## Finding the biaxial strain in the (100) plane that gives AlCuPt2 (P4/mmm) its target Fermi velocity

The question for AlCuPt2 (P4/mmm) is at which biaxial strain in the (100) plane its Fermi velocity reaches 5.878 ×10⁵ m/s, within 0.020 ×10⁵ m/s. We answer it with PBE calculations in CP2K 2026.2. We can run the calculations at -1, -0.5, 0, +0.5 and +1 % and at no other settings.

We start at -0.5 % and get 5.803 ×10⁵ m/s.

That is too low, and one run does not show which way to move, so the second run goes at 0 %. It gives 5.725 ×10⁵ m/s.

From the last two runs, a linear estimate lands at about -0.98 %. The closest setting we can use is -1 %. Result: 5.887 ×10⁵ m/s.

Close enough to the target of 5.878 ×10⁵ m/s, so we are done after three runs.